**Finding the biaxial strain in the (10-10) plane at which GaN (wurtzite) reaches a target in-plane stress**

To find the biaxial strain in the (10-10) plane that brings the in-plane stress of GaN (wurtzite) to 3.33 GPa (tolerance 0.80 GPa), we ran a series of PBEsol calculations in Quantum ESPRESSO. Only the settings -2, -1, +1 and +2 % are accessible in the present set of runs.

The first run, at -2 %, gives -8.02 GPa.

At this stage the result was too low. It is known that more stretching needs more tensile stress, so -1 % was chosen next, giving -3.94 GPa.

From a straight line through the two most recent points, the target lies at roughly +0.8 %. At +1 %, the closest setting available, we obtain 3.77 GPa.

No further settings were tried, as this value falls within the tolerance. The search thus required three runs.